To find the biaxial strain in the (001) plane at which CeO2 (fluorite) has a lattice thermal conductivity at 300 K of 13.58 W/(m K) (within 0.30 W/(m K)), I ran a series of PET-OMat-S calculations with UPET. The calculations can only be done at -2.4, -1.6, -0.8 and 0 %, not at values in between.

A first calculation at 0 % comes out at 12.07 W/(m K).

The first run used the setting at the very end of the range, and its result was too low, so the search continued with the settings on the only side left, beginning with -0.8 %. It gave 13.38 W/(m K).

This is close enough to the target of 13.58 W/(m K), and the search ends after two runs.